Selecting one of the crystals that contain silver by band gap

Which of 10 crystals that contain silver has a band gap of 2.108 eV, within 0.100 eV? I calculated the band gap with HSE06@PBE in GPAW, one candidate at a time. Before the calculations, the crystal structures had been relaxed with PBEsol.

For all candidates, the mean atomic mass was known beforehand. It is listed here.

```
candidate      structure  mean atomic mass (u)
Zn3AgSbO6           R-3c                  47.4
HfAg2MoO6            R-3                  58.6
KNaAgI3             Pmm2                  91.8
Li3Mg2AgC4O12         P1                  19.0
Ag2IBr              Amm2                 105.6
K4AgAuSbAs            Cm                  82.2
Li5AgI6             P31m                  75.3
Ag2BrCl           P4/mmm                  82.8
Zn2InAgSe4         I-42m                  83.7
Ba2LaAg5Se6         C2/m                 101.9
```

For crystals that contain silver, earlier results indicate that a higher mean atomic mass mostly goes with a smaller value of band gap, and I chose the candidates with this in mind.

My first calculation was for KNaAgI3. The result is 3.432 eV. That is too high, so I turned next to a crystal with a higher mean atomic mass: Ag2IBr, whose mean atomic mass is 105.6 u. It gives 1.283 eV. A straight line through the last two results puts the target at a mean atomic mass of about 100.3 u. Of the remaining candidates, Ba2LaAg5Se6 comes nearest, at 101.9 u. It gives 2.129 eV. This crystal is the one I was looking for.